Finding a crystal with the right density among crystals that contain aluminium

Which of these 11 crystals that contain aluminium has a density of 11.3 g/cm³? We accept anything within 0.3 g/cm³ and check candidates one by one with SevenNet-0 calculations in SevenNet. The table below gives the mean atomic mass of each candidate, which we know in advance.

```
candidate	structure	mean atomic mass (u)
Al2GaInO6	P-6m2	33.5
AlAuPd6	P4/mmm	107.8
Al2Ga3P5	Cm	41.8
AlInO3	Imma	38.0
Nb3AlRu8	R3m	92.9
AlGaWO6	P-42_1m	41.8
AlGaIn2O6	R3	42.2
AlGa6As5P2	R3m	63.0
YAlIn2O6	R3	44.2
MgAl3	Cmmm	26.3
Ta3NbAl12	Im-3m	60.0
```

Earlier results for crystals that contain aluminium show that those with a higher mean atomic mass mostly have a higher density, and we use this to guide the choice. The first candidate is MgAl3, which gives 2.5 g/cm³. As the result falls short of the target, AlAuPd6, with a higher mean atomic mass of 107.8 u, is calculated next and gives 11.4 g/cm³. So this crystal is the one we wanted, and we are done.